We determine the thickness of a film with (11-20) faces for which the mean nearest-neighbour distance of ZnCdO2 (R3m) equals 1.9434 Å within 0.0020 Å, and we do so by running PBEsol calculations in Quantum ESPRESSO 7.5. We can only run the calculations at 5, 6.7, 8.4 and 10.1 Å.

The search starts at 10.1 Å, where the result is 1.9773 Å. I start at one end of the range, and the result is too high. This leaves settings on one side only. With 8.4 Å, the value becomes 1.9715 Å. The last step goes in the right direction but not far enough, so we move on to 6.7 Å. This gives 1.9564 Å. We keep the direction of the last step and go further, to 5 Å, where we get 1.9437 Å. This lies within the tolerance of the target, so the search ends after four runs.